# Determination of the biaxial strain in its plane that gave Ga2SeS (single layer) the wanted band gap

The task was to find the biaxial strain in its plane at which the band gap of Ga2SeS (single layer) reached 2.263 eV, within 0.050 eV. This was determined with PBEsol calculations in GPAW. The available runs covered 0, +1.5, +3 and +4.5 %, and nothing in between or beyond.

A first calculation at +4.5 % returned 1.329 eV. Since the first run was already at the limit of the range and gave too low a value, the remaining settings all lay in one direction. +3 % was selected next. Result: 1.624 eV.

A straight-line estimate through the last two results gave roughly -0.2 %. Rounded to the nearest available setting, 0 %, this yielded 2.286 eV. The result met the target of 2.263 eV within the tolerance, so no further runs were made.